The aim here is to find the pressure at which the lattice parameter b of HgSiO3 (C2/m) reaches 2.853 Å, to within 0.001 Å. This was done with calculations using MACE-MPA-0 in MACE 0.3.16. It should be said that runs could only be carried out at 0, 2, 4 and 6 GPa, and no intermediate settings were considered.

A first run was made at 6 GPa, and the result is 2.845 Å.

It is known that pressure usually shortens the lattice parameters. As the result up to this point was too low, this pointed towards 4 GPa, which gave 2.853 Å. This lies close enough to the target of 2.853 Å, and the search was therefore stopped after two runs.